I wanted one of 11 crystals of space group P4/mmm that contain palladium with an elastic constant C44 of 123 GPa, within 3 GPa. The candidates were calculated one by one with PBEsol in VASP. These are the formation energy values from earlier calculations, one per candidate:

| candidate | formation energy (eV/atom) |
|---|---|
| NiPd | 0.0373 |
| AuPd2Sn | -0.3900 |
| Co5Pd | 0.0572 |
| FeNiPd2 | -0.0534 |
| BaPdO2 | -1.6216 |
| FePd3 | -0.0741 |
| AgPd2Sn | -0.3738 |
| Zr3Pd5 | -0.7515 |
| CuPd2Sn | -0.4009 |
| SrPdO2 | -1.7069 |
| Y3Zn2Pd | -0.5383 |

Among crystals of space group P4/mmm that contain palladium, the earlier data show formation energy and elastic constant C44 mostly rising together: a higher formation energy usually means a higher elastic constant C44. The choice of candidates follows that.

1. Y3Zn2Pd comes first, at 42 GPa.
2. Since the result is below the target, I picked a crystal with a higher formation energy, Co5Pd with 0.0572 eV/atom, and got 150 GPa.
3. A straight-line fit to the last two points suggests a formation energy of about -0.0917 eV/atom. That makes FePd3 (-0.0741 eV/atom) the best remaining pick, and it comes out at 103 GPa.
4. Going by a straight line through the last two results, the target sits at roughly -0.0182 eV/atom in formation energy. Next is FeNiPd2 (-0.0534 eV/atom), the closest match left, at 118 GPa.
5. The value falls short, so the search moves to a higher formation energy. NiPd, with 0.0373 eV/atom, comes out at 123 GPa.

It's within the tolerance, so this is the one. Total: five runs.